The aim is to find the pressure at which NbIrRu2O8 (Imm2) has a lattice parameter b of 6.5174 Å, within 0.0040 Å. The lattice parameter b is calculated with r2SCAN+D3(BJ)-ATM in the unnamed code. Only the settings 0, 2.5, 5 and 10 GPa are accessible to the calculations.

At 2.5 GPa, the first calculation yields 6.5409 Å.

5 GPa is chosen next because the value so far is too high and pressure usually shortens the lattice parameters. It gives 6.5183 Å.

The value is within the tolerance. The search ends.